Which of 12 crystals that contain caesium has a minimum direct gap of 7.58 eV, within 0.20 eV? To answer this, we run PBE0@PBE calculations in GPAW 26.7.0, one candidate at a time. We first relax all structures with PBEsol and then carry out the calculations on them.

The table below lists the known mean atomic mass of each candidate.

| candidate | mean atomic mass (u) |
|---|---|
| Cs2Se3 (Cmc2_1) | 100.55 |
| CsCdF3 (cubic perovskite) | 60.46 |
| CsKCl2 (Cmcm) | 60.73 |
| Cs2GeCl6 (Fm-3m) | 61.24 |
| CsCaF3 (cubic perovskite) | 46.00 |
| Cs2LuAgI6 (Fm-3m) | 131.01 |
| Cs2AgSbF6 (Fm-3m) | 60.94 |
| Cs2ZrI6 (Fm-3m) | 124.27 |
| CsSbF6 (R-3) | 46.08 |
| Cs2S3 (Cmc2_1) | 72.40 |
| CsPbBr3 (I4/mcm) | 115.96 |
| CsBSe3 (P2_1/c) | 76.13 |

For crystals that contain caesium, earlier results link a higher mean atomic mass to a smaller minimum direct gap in most cases, and this guides the choice.

We start with CsCaF3, whose minimum direct gap comes out at 10.18 eV.

Since the last value is too high, the next candidate is CsBSe3, with a higher mean atomic mass of 76.13 u. We obtain 3.43 eV.

A linear estimate from the last two results points to a mean atomic mass of about 57.61 u. CsCdF3 comes closest among those left, with 60.46 u, and gives 7.51 eV.

This matches 7.58 eV within the tolerance, so the search ends here after three runs.